Finding the pressure at which MgO (rock salt) reaches a target minimum direct gap

The aim is to find the pressure at which MgO (rock salt) has a minimum direct gap of 5.899 eV, within 0.020 eV. Each run is an r2SCAN calculation in VASP 6.6.1. Runs are possible at 0, 1.5, 3, 4.5 and 6 GPa only.

At 0 GPa, the result is 5.729 eV. The value from the first run, taken at a range limit, is under the target. The search continues on the one open side with 3 GPa, which gives 5.901 eV. This matches the target within tolerance. Two runs in total. Between the runs, an interpolation puts exactly 5.899 eV at about 2.97 GPa.